I wanted the share of Si replaced by Ga at which Y2AlSi2 (Immm) has a lattice parameter c of 8.7827 Å, to within 0.0030 Å. To find it, I ran PET-OMat-S in UPET. The only settings available for runs are 0, 6.25, 10 and 16.67 %.

Starting at 0 %, I get 8.7230 Å.
The next run uses 6.25 % and gives 8.7462 Å. I chose it because the first run, made at the extreme setting, gave a result that was too low, so only settings on one side were left.
Drawing a straight line through the last two results puts the target near 16.1 %. So next is 16.67 %, giving 8.7840 Å.
This meets the target of 8.7827 Å within the tolerance, and I stopped after three runs.